**Finding the biaxial strain in the (001) plane that gives ScN (rock salt) a chosen mean nearest-neighbour distance**

Our target is a mean nearest-neighbour distance of 2.2366 Å for ScN (rock salt), with a tolerance of 0.0030 Å. The setting we vary is the biaxial strain in the (001) plane, and each run uses PET-OMat-S in UPET. The workflow can run calculations only at -3, -2, -1 and 0 %.

Our first setting is −3 %. The result is 2.1913 Å.

So far the result is too low, and stretching a crystal usually moves its atoms apart. The search therefore moves to −2 %, on the side that corrects this, and obtains 2.2139 Å.

From a straight line through the last two points, the target should lie near −1.0 %. The nearest setting we can use is −1 %, and it gives 2.2365 Å.

This meets the target within the tolerance, and the search is complete after three runs.